At which biaxial strain in the (0001) plane does the density of GaInAsN (R3m) reach 5.83 g/cm³, within 0.01 g/cm³? Calculations with PBE in the unnamed code answer this. Only the values -1.2, 0, +1.2 and +2.4 % can be sampled in the calculations.

We start at 0 %. The result is 5.75 g/cm³.

The value is too low at this point. We moved to -1.2 %, since stretching a crystal usually lowers its density. The new value is 5.83 g/cm³.

The result is within the tolerance, so the search stops. In total we made two runs.